## Adjusting strain along [100] under uniaxial stress to reach a target mean nearest-neighbour distance in Si3Ge3Sn2 (Cm)

At which strain along [100] under uniaxial stress does Si3Ge3Sn2 (Cm) have a mean nearest-neighbour distance of 2.448 Å, to within 0.001 Å? Calculations with PBEsol in the unnamed plane-wave code are used to answer this. At present, the calculations can be carried out at -2.4, -1.2, 0, +1.2 and +2.4 % only.

Starting at 0 %, the calculation gives 2.440 Å. So far the result is too low. It is known that stretching a crystal usually moves its atoms apart. Following this, the search moves to +1.2 % and obtains 2.448 Å. This lies within the tolerance, so the search ends here.